We ask at which pressure the lattice parameter b of Ni3PdSi3Ge (Pm) reaches 3.297 Å, within 0.008 Å. PET-OMat-S calculations in UPET answer this. Calculations are available only at 0, 4, 8, 12 and 16 GPa.

At 0 GPa, the result is 3.335 Å. The current result is too high. It is known that pressure usually shortens the lattice parameters. The search therefore moves to 4 GPa, which gives 3.293 Å. The tolerance is met, and the search ends here.